The aim is to find, among 9 crystals that contain magnesium, one with a density of states near the Fermi level of 0.255 states/eV per atom, within 0.008 states/eV per atom. Candidates are calculated one by one with LDA in FLEUR MaX-R8.1.

The table lists the known mean atomic mass for each candidate.

```
candidate   structure  mean atomic mass (u)
MgAg        CsCl type                    66
Mg5Al3             C2                    25
Mg2Al5           C2/m                    26
Li3Mg           Fm-3m                    11
Mg3Sn        P6_3/mmc                    48
MgCuO2       I4_1/amd                    30
MgAg             R-3m                    66
Mg2AgAu       Heusler                    88
Mg3Cd      Cu3Au type                    46
```

For crystals that contain magnesium, earlier results link a higher mean atomic mass to a lower density of states near the Fermi level in most cases, which helps pick the next candidate.

Mg2Al5 comes first. Its density of states near the Fermi level is 0.425 states/eV per atom. Too high. Next comes MgAg (CsCl type), with a higher mean atomic mass of 66 u. Result: 0.272 states/eV per atom. Above the target. Mg2AgAu has a higher mean atomic mass, 88 u, and gives 0.259 states/eV per atom. This crystal meets the target of 0.255 states/eV per atom, and the search ends after three runs.